**Finding the share of Si replaced by Ge that gave SiO2 (P1) a set density**

Goal: a density of 2.59 g/cm³ (within 0.05 g/cm³) for SiO2 (P1), to be reached by adjusting the share of Si replaced by Ge. All runs used r2SCAN+D3(BJ)-ATM in the unnamed code. The runs were limited to 0, 25, 50 and 100 %. No other settings were possible.

A first calculation at 25 % gave 2.29 g/cm³. Since the value was too low and one run gave no direction, the next run was placed at 0 %. Result: 1.97 g/cm³. A linear estimate placed the target at about 48 %. The run was made at 50 % instead, as the nearest possible setting, and gave 2.60 g/cm³. That met the target within the tolerance. The search was closed after three runs.